We seek the biaxial strain in the (001) plane that brings the band gap of WMoS4 (Pm) to 0.66 eV, within 0.01 eV, using r2SCAN calculations in Quantum ESPRESSO 7.5. All structures were first relaxed with PBE+D3(BJ). Only the settings 0, +0.75, +1.5 and +2.25 % are available for calculation.

First run, at 0 %: 0.94 eV. Since the first run already sat at an end of the range and came out too high, every remaining candidate lies on one side of it. Next: +0.75 %. Result: 0.90 eV. Right direction, too short. Next run at +2.25 %: 0.66 eV. The result lies within the tolerance around the target 0.66 eV. The search stops after three runs.

Each run described above appears below, listed in the order it was made.

```
strain (%)  band gap (eV)
0                    0.94
0.75                 0.90
2.25                 0.66
```